## Finding the strain along [001] under uniaxial stress at which Na2Se (antifluorite) reaches a target uniaxial stress

To locate the strain along [001] under uniaxial stress at which Na2Se (antifluorite) attains a uniaxial stress of −0.3 GPa within 0.1 GPa, we performed PBEsol calculations in GPAW at several settings. Only the settings -2, -1, +1 and +2 % are admissible in the runs, which means that the search proceeds over these values alone.

At +1 %, the starting point of the search, the result is 0.4 GPa. As the current result is too high and more stretching needs more tensile stress, the search continues on the side this indicates, with −2 %. That run gives −0.8 GPa. The linear estimate from the last two runs places the target at roughly −0.8 %, so the next run is made at −1 %, the nearest setting available. It gives −0.4 GPa. Since this falls inside the tolerance, the search ends, after three runs in total.